This search asks which of 9 crystals that contain rhenium reaches a formation energy of -0.45 eV/atom, within 0.03 eV/atom. We use rev-vdW-DF2 in VASP 6.6.1 and calculate one candidate at a time. The mean atomic mass is already known for every candidate and is listed in the table below.

| candidate | mean atomic mass (u) |
|---|---|
| Ta2ReSe4S2 (P3m1) | 103 |
| ReMo3Se3S5 (Pm) | 73 |
| TaNb2ReS8 (P2/m) | 67 |
| TaReW2S8 (P2/m) | 83 |
| Cu2ReBr6 (R-3) | 88 |
| ReSnSe4 (P2/m) | 103 |
| ReTeS (P-6m2) | 115 |
| Nb3ReS8 (P-6m2) | 60 |
| ReMo3TeSe2S5 (Pm) | 77 |

For crystals that contain rhenium, earlier results show that the mean atomic mass and the formation energy mostly rise together, so that a higher mean atomic mass goes with a higher formation energy. We used this trend to pick the next candidate.

1. The first candidate is Nb3ReS8, and its formation energy comes out as -1.02 eV/atom.
2. This is too low, so we next take a crystal with a higher mean atomic mass: Cu2ReBr6, whose mean atomic mass is 88 u. It gives -0.47 eV/atom.

This crystal is therefore the one we set out to find, with -0.45 eV/atom as the target, and no further candidates needed checking.